### AlGaO3 (R3m): setting the minimum direct gap through the choice of biaxial strain in the (11-20) plane

The aim was a minimum direct gap of 3.01 eV for AlGaO3 (R3m), to within 0.01 eV, by adjusting the biaxial strain in the (11-20) plane. The calculations used WC in GPAW. The crystal structures had been relaxed with PBEsol before these calculations. The available settings are limited to -1.6, -0.8, 0, +0.8 and +1.6 %, so the answer has to be taken from among these.

At 0 %, the calculation gives 2.93 eV. That is too low, and a single run does not show which way to go, so the next run was at +0.8 %. It gave 2.88 eV. A straight line through the last two runs reaches the target at about -1.28 %. The nearest available setting is -1.6 %, which gave 3.01 eV. That is close enough to the target of 3.01 eV, and the search concludes after three runs.